# Which of the crystals of space group R3m has the wanted volume per atom

I search 12 crystals of space group R3m for a volume per atom of 27.908 Å³, allowing 0.700 Å³. One candidate at a time, I compute the volume per atom with LDA in VASP.

For every candidate the mean atomic mass is known beforehand:

\begin{tabular}{lr}
\hline
candidate & mean atomic mass (u) \\
\hline
Mg3BeHg3Te7 & 113 \\
Sc2AlGa2N5 & 33 \\
GeC & 42 \\
GaAlP2 & 40 \\
TiMoN & 53 \\
GeSn2C & 81 \\
MgGeN2 & 31 \\
BaCaPt3O8 & 69 \\
SiGe3Sn & 73 \\
InSe & 97 \\
Ga5Sb4As & 91 \\
MgAl3GaCdO8 & 30 \\
\hline
\end{tabular}

Earlier results for crystals of space group R3m show that those with a higher mean atomic mass mostly have a larger volume per atom. I use this to choose the next candidate.

I start with Mg3BeHg3Te7, whose volume per atom comes out as 31.442 Å³.

Too high. I move to a lower mean atomic mass and choose InSe (97 u), which gives 27.886 Å³.

This crystal meets the requirement, and the search ends.